The question is which biaxial strain in the (001) plane brings the mean nearest-neighbour distance of ScAl2InN4 (I-4) to 1.9543 Å, within 0.0007 Å. Calculations with PET-OMAD-S in UPET 0.3.1 answer it. The set of possible settings is limited to -3, -2, -1 and 0 %.

First setting: 0 %. Result: 1.9587 Å. So far the result is too high. Since stretching a crystal usually moves its atoms apart, the next setting is -2 %. It gave 1.9498 Å. The linear estimate from the last two runs is about -1.0 %. The closest setting on offer is -1 %. The result is 1.9543 Å. This meets the target of 1.9543 Å within the tolerance. The search stops after three runs.